### Matching a target elastic constant C11 within a set of crystals with the rock-salt structure

We search 11 crystals with the rock-salt structure for one with an elastic constant C11 of 104.1 GPa within 4.0 GPa, calculating elastic constant C11 with PET-OMat-S in UPET for one candidate at a time. Previously calculated mean nearest-neighbour distances for all candidates are as follows.

| candidate | mean nearest-neighbour distance (Å) |
|---|---|
| GaN | 2.1377 |
| YTe | 3.0834 |
| SnBi | 3.1774 |
| TbBi | 3.1779 |
| SnPb | 3.1645 |
| PbSe | 3.1087 |
| ScBi | 3.0200 |
| LuSe | 2.8183 |
| BaO | 2.8054 |
| SnSe | 3.0283 |
| GeSe | 2.8353 |

Among crystals with the rock-salt structure, previous calculations indicate that those with a larger mean nearest-neighbour distance mostly have a lower elastic constant C11, which is used to select the next candidate. Starting with GeSe, the elastic constant C11 is 136.6 GPa. This is above the target, so the next candidate has a larger mean nearest-neighbour distance: ScBi, with a mean nearest-neighbour distance of 3.0200 Å. It gives 123.8 GPa. Since the result is too high, the next candidate has a larger mean nearest-neighbour distance. PbSe, with 3.1087 Å, gives 106.0 GPa. This is the crystal that was sought, and the search ends.